Which strain along [001] under uniaxial stress gives KSbSe2 (P2/c) a volume per atom of 34.967 Å³? A result within 0.040 Å³ counts as a hit. Runs are made with PET-OMat-S in UPET. The runs are limited to 0, +1.5, +3 and +4.5 %.

At 0 %, the first run gives 34.683 Å³. The result so far is too low. We know that stretching a crystal usually gives it more volume. So the next run uses +1.5 %. It gives 34.963 Å³. The tolerance is met. The search took two runs in total.